Which of 13 crystals that contain gallium has a minimum direct gap of 0.63 eV, within 0.09 eV? We calculate the minimum direct gap one candidate at a time with PBE in VASP 6.6.1.

The candidates and their mean atomic mass, which is known in advance, are as follows.

| candidate | mean atomic mass (u) |
|---|---|
| GaIn2P3 (I-4m2) | 65.4 |
| Al2GaInSb4 (Cm) | 90.7 |
| AlGaAg2S4 (I-4) | 55.1 |
| LiGaS2 (P3m1) | 35.2 |
| Ga3InP4 (R3m) | 56.0 |
| LuGaO3 (R32) | 58.5 |
| Ga2In4AsP5 (Pm) | 69.0 |
| ScGaCu2O4 (P2/m) | 38.2 |
| Sc3GaN4 (Cm) | 32.6 |
| SrGaGeH (P3m1) | 57.7 |
| AlGa6P7 (R3m) | 47.3 |
| Y2GaInO6 (P-6m2) | 45.8 |
| GaAlAs2 (C2) | 61.6 |

Earlier results give us a hint for crystals that contain gallium. Those whose mean atomic mass is higher mostly have a minimum direct gap that is smaller, so we pick candidates with that in mind.

First up is GaAlAs2. Its minimum direct gap is 0.90 eV. With the result above the target, the next choice is Ga2In4AsP5, which has a higher mean atomic mass of 69.0 u. Its result is 0.32 eV. Linear estimate from the last two results: a mean atomic mass of about 65.0 u. The nearest remaining candidate is GaIn2P3, with 65.4 u, and it gives 0.62 eV. That lies close enough to 0.63 eV, so this is the crystal the search was meant to find.